## TaSbSe4 (P-6m2): reaching a target mean nearest-neighbour distance by varying the biaxial strain in the (0001) plane

The mean nearest-neighbour distance of TaSbSe4 (P-6m2) depends on the biaxial strain in the (0001) plane. Which biaxial strain in the (0001) plane gives 2.6935 Å, within 0.0010 Å? PBE+D3(BJ) calculations in VASP are used to find out. Runs are available only at -3, -2, -1 and 0 %.

The first run is at -3 %. It gives 2.6795 Å. The value so far is too low. Since stretching a crystal usually moves its atoms apart, the next setting is -1 %. It gives 2.6929 Å. That is close enough to 2.6935 Å. Search done after two runs.